The goal is a crystal with a substitution energy of 2.2 eV. A deviation of up to 0.2 eV is accepted. There are 13 bismuth-doped crystals to choose from. We calculate them one by one with rev-vdW-DF2 in CP2K. The following table lists the change in volume per atom of the candidates. All values come from earlier calculations.

\begin{tabular}{lrrr}
\hline
candidate & crystal structure & defect & change in volume (\%) \\
\hline
AlAs & zinc blende & Bi-doped, cell of 54 atoms & 1.3 \\
Pb3TeSeS & P3m1 & Bi-doped, cell of 24 atoms & -0.4 \\
WMoTe2Se2 & P-6m2 & Bi-doped, cell of 24 atoms & 0.1 \\
CdGeAs2 & I-42d & Bi-doped, cell of 40 atoms & 2.3 \\
TiS2 & CdI2 type & Bi-doped, cell of 27 atoms & 4.6 \\
TiSn2Se5S & Cm & Bi-doped, cell of 27 atoms & 1.6 \\
TaWSe2S2 & P-6m2 & Bi-doped, cell of 24 atoms & 1.8 \\
SnSb2Te4 & R-3m & Bi-doped, cell of 28 atoms & 0.5 \\
TaTeSe & P-6m2 & Bi-doped, cell of 24 atoms & 2.3 \\
HfTiSe4 & P-3m1 & Bi-doped, cell of 24 atoms & 2.7 \\
ZrCo2Si2 & I4/mmm & Bi-doped, cell of 25 atoms & 3.1 \\
TaMoSe4 & P-6m2 & Bi-doped, cell of 24 atoms & 4.3 \\
HfSnTe2S2 & P3m1 & Bi-doped, −0.5\% biaxial strain in the (0001) plane, cell of 24 atoms & 1.0 \\
\hline
\end{tabular}

Among bismuth-doped crystals, earlier results link a larger change in volume per atom to a higher substitution energy in most cases. This guides the search.

1. First comes Bi-doped HfTiSe4. Its result is 4.6 eV.
2. Since the result is too high, Bi-doped SnSb2Te4 comes next. Its change in volume per atom of 0.5 % is smaller. The calculation gives 0.6 eV.
3. A straight line through the last two results puts the target at a change in volume per atom of about 1.4 %. Of the crystals left, Bi-doped AlAs comes nearest, with 1.3 %. It gives 1.6 eV.
4. By a straight line through the last two results, the target needs a change in volume per atom of about 1.8 %. We pick Bi-doped TaWSe2S2, whose change in volume per atom of 1.8 % is closest. It gives 2.3 eV.

This meets the target of 2.2 eV, so the search ends here.